Volume per atom across crystals that contain oxygen: a search for a target value

We search among 13 crystals that contain oxygen for one with a volume per atom of 13.043 Å³ within 0.300 Å³, computing one candidate at a time with HISS+SOC in the unnamed plane-wave code.

The candidates and their known mean atomic mass are:

```
candidate  structure  mean atomic mass (u)
Ba2IrO4       I4/mmm                  75.8
GeSn3O8         Cmmm                  46.4
SrPtS2O         Cmcm                  72.6
IrO2          rutile                  74.7
BeO        rock salt                  12.5
PdIrO2          R-3m                  82.7
MgP2O6          C2/m                  20.2
BaW2O6          C2/m                  66.8
MgTa2O6         C2/m                  53.6
MgAs2O6         C2/m                  30.0
MgSb2O6         C2/m                  40.4
SrO        rock salt                  51.8
MgBi2O6         C2/m                  59.8
```

Earlier results indicate that, among crystals that contain oxygen, the volume per atom is mostly larger when the mean atomic mass is higher. We let this guide the search.

The search opens with BaW2O6. Its volume per atom is 14.919 Å³.

This is too high, so we take a crystal with a lower mean atomic mass next: MgTa2O6, whose mean atomic mass is 53.6 u. It gives 12.225 Å³.

Drawing a straight line through the last two results, we expect the target at a mean atomic mass of about 57.6 u. The nearest candidate left is MgBi2O6 (59.8 u), which yields 13.219 Å³.

This crystal is the one the search looks for, and the search ends after three runs.